There are 12 films that contain calcium to choose from, and the target is an ionisation energy of 6.1 eV, within 0.2 eV. Each candidate gets its own HSE06@PBE calculation in GPAW. Before these calculations, the crystal structures had been relaxed with PBEsol.

As a starting point, here is the band gap of each candidate from earlier calculations.

| candidate | crystal structure | film | band gap (eV) |
|---|---|---|---|
| BaCaH2Cl2(100) | – | 9 Å, Ca at the surface | 5.149 |
| Ca2SbCl(11-20) | P3m1 | 4.6 Å | 2.028 |
| BaCaS2(11-20) | R-3m | 4.2 Å | 3.624 |
| CaPbTeS(11-20) | – | 9 Å, S at the surface | 2.086 |
| CaMg2Bi2(0001) | P-3m1 | 7.6 Å | 1.311 |
| Ca2IN(11-20) | R-3m | 3.8 Å | 2.270 |
| Ca3BN3(110) | P4/mmm | 12.5 Å | 1.678 |
| CaMgC2N4(010) | C2/m | 8.6 Å | 4.093 |
| CaMoO4(001) | – | 8 Å, O at the surface | 5.222 |
| CaSb2O6(11-20) | P-31m | 5.3 Å | 3.595 |
| Ca2NCl(11-20) | R-3m | 10.9 Å | 2.209 |
| SrCa3O4(010) | C2/m | 3.4 Å | 3.576 |

Guided by earlier results for films that contain calcium, the search relies on the finding that those with a larger band gap mostly show a higher ionisation energy.

First up is Ca2NCl(11-20), with a result of 3.6 eV.

Below the target, then. Next in line is CaMgC2N4(010), chosen for its larger band gap of 4.093 eV, and it gives 5.4 eV.

The last two points suggest, along a straight line, a band gap near 4.826 eV. Among those left, BaCaH2Cl2(100) is closest at 5.149 eV, and its result is 6.7 eV.

After three runs, the search ends without a match. Judging by the results so far and the rule that steered the search, the crystal being sought should have a band gap between 4.093 eV and 5.149 eV, yet none of the untried candidates falls in that range. The nearest result came from BaCaH2Cl2(100), at 6.7 eV.